# Searching crystals of space group Pmm2 that contain tin for a given minimum optical phonon frequency

The workflow calculates the minimum optical phonon frequency of 10 crystals of space group Pmm2 that contain tin, one at a time. It stops when a result lies within 1 cm⁻¹ of 31 cm⁻¹. The calculations use PET-OMAD-S in UPET 0.3.1. Earlier calculations give the bulk modulus for every candidate. They are listed below.

```
candidate  bulk modulus (GPa)
Ag3Au3Sn2                 100
Si5Sn3                     64
CuAg2Sn                   102
HgSnTeS                    32
Ge5Sn7                     47
Lu2In3Sn3                  62
Si5GeSn2                   69
Ag2AuSn                    96
Si2SnC                    103
Cu3Ag3Sn2                 102
```

For crystals of space group Pmm2 that contain tin, earlier results show a trend. Where the bulk modulus is higher, the minimum optical phonon frequency is mostly higher. The choice of candidates follows this trend.

The first candidate is Cu3Ag3Sn2. Its minimum optical phonon frequency comes out as 53 cm⁻¹. The result lies above the target. The search moves to a lower bulk modulus. The next candidate is Si5GeSn2, with 69 GPa. It yields 59 cm⁻¹. Si5GeSn2 breaks the expected tendency. Its result is further from the target than before. The bulk modulus is therefore not the only factor. Since the value is too high, the next crystal needs a lower bulk modulus. Ge5Sn7 has a bulk modulus of 47 GPa. Its calculated value is 31 cm⁻¹. The target of 31 cm⁻¹ is met by this crystal. The search stops after three runs.